# Searching films with (10-10) faces that contain selenium for a target electron affinity

Using GPAW 26.7.0 with HSE06@PBE, we calculate the electron affinity of 9 films with (10-10) faces that contain selenium, one at a time, looking for a value of 4.0 eV within 0.1 eV. The geometries come from an earlier relaxation with PBE.

Earlier calculations give the band gap of each candidate, as listed in the table below.

```
candidate             crystal structure                     film  band gap (eV)
MgCdSe2(10-10)                   P6_3mc                   11.2 Å           1.99
Zn2SeS(10-10)                    P6_3mc                    3.4 Å           3.34
Mg6Te2SeS3(10-10)                  P31m                   19.2 Å           3.14
MgZnSe2(10-10)                   P6_3mc                    3.6 Å           3.41
Mg3Te2Se(10-10)                  P6_3mc                    7.8 Å           3.01
CdSe(10-10)                    wurtzite                   15.2 Å           1.71
ZnSe(10-10)                    wurtzite                    7.0 Å           2.75
Zn4SeS3(10-10)                        –  13 Å, Se at the surface           2.72
Mg2Zn3SnSe3S3(10-10)               P31m                    6.0 Å           1.92
```

Earlier results for films with (10-10) faces that contain selenium show that those with a larger band gap mostly have a smaller electron affinity, and we use this to guide the choice.

We start with MgZnSe2(10-10). Its electron affinity is calculated to be 3.2 eV. The value lies below the target, and the next choice is therefore MgCdSe2(10-10), with a smaller band gap of 1.99 eV. Its result is 4.4 eV. The last two results, joined by a straight line, point to a band gap near 2.46 eV. We therefore try Zn4SeS3(10-10) (2.72 eV), the nearest remaining candidate, and obtain 3.5 eV. After three runs, the search stops without a match. Judging by the results so far and the rule that guided the search, the crystal we want should have a band gap between 1.99 eV and 2.72 eV, but none of the untried candidates falls in that range. The closest result was that of MgCdSe2(10-10), at 4.4 eV.